**Crystals that contain nitrogen: locating a crystal with a prescribed maximum zone-centre phonon frequency without LO shift**

Among 15 crystals that contain nitrogen, the aim was to find one with a maximum zone-centre phonon frequency without LO shift of 417 cm⁻¹ within 20 cm⁻¹. The maximum zone-centre phonon frequency without LO shift was calculated for one candidate at a time with PBEsol in the unnamed plane-wave code. For each candidate, the mean nearest-neighbour distance was already available from earlier calculations and is listed here.

\begin{tabular}{lrr}
\hline
candidate & structure & mean nearest-neighbour distance (Å) \\
\hline
VWN & R3m & 2.0488 \\
HfTaNbN3 & I4mm & 2.1735 \\
ZrHf2C2N & P-3m1 & 2.2753 \\
ZnAgN & P6\_3/mmc & 2.2266 \\
AlGaBiN & Pmm2 & 2.1612 \\
NbMoN2 & Imm2 & 2.1801 \\
SiC2N4 & Pn-3m & 1.2745 \\
Ca6SiBiN2 & Fm-3m & 2.5942 \\
TaWMo2N2 & P4mm & 2.1431 \\
ZrV3CN3 & Amm2 & 2.0232 \\
Ti2CN & R-3m & 2.1225 \\
V2WCN2 & P3m1 & 2.0858 \\
Hf4TiC2N3 & R3m & 2.2270 \\
TaCo2N3 & C2/m & 2.0179 \\
Si3Ge3N8 & R-3m & 1.8367 \\
\hline
\end{tabular}

Candidates were selected using the trend found earlier for crystals that contain nitrogen: a larger mean nearest-neighbour distance mostly came with a lower maximum zone-centre phonon frequency without LO shift.

For ZrHf2C2N, the first crystal calculated, the result was 643 cm⁻¹. As the last result was too high, the search moved to a larger mean nearest-neighbour distance and took Ca6SiBiN2 (2.5942 Å), giving 413 cm⁻¹. This crystal met the requirement, and the search ended after two runs.